**Which of the crystals of space group Imm2 has the wanted density**

We search 12 crystals of space group Imm2 for one with a density of 8.6 g/cm³, within 0.3 g/cm³. One candidate at a time is calculated with PBEsol in VASP. The following table shows each candidate with its known mean atomic mass.

```
candidate   mean atomic mass (u)
La2ZnSi2Pb                 101.1
HfTiWN3                     75.4
VNiCu                       57.7
Mg3ZnF8                     24.2
AlGa2AsN2                   44.9
CoNi2Pt2                   113.3
ZrSnPb2O6                   72.0
MnZn2O3                     38.9
Hg7SeS6                    119.7
YCr5Fe7                     56.9
CaTi2PbO6                   43.9
Cu2SiSeS2                   49.7
```

To decide which candidate to try, we use what is known about crystals of space group Imm2. Earlier results show that those with a higher mean atomic mass mostly have a higher density. Starting with CaTi2PbO6, we obtain 6.3 g/cm³. Too low. Following the rule of thumb, we pick ZrSnPb2O6, with a higher mean atomic mass of 72.0 u. The result is 8.4 g/cm³. No further crystals need to be checked, because this result is within the tolerance. This crystal is the one that was looked for.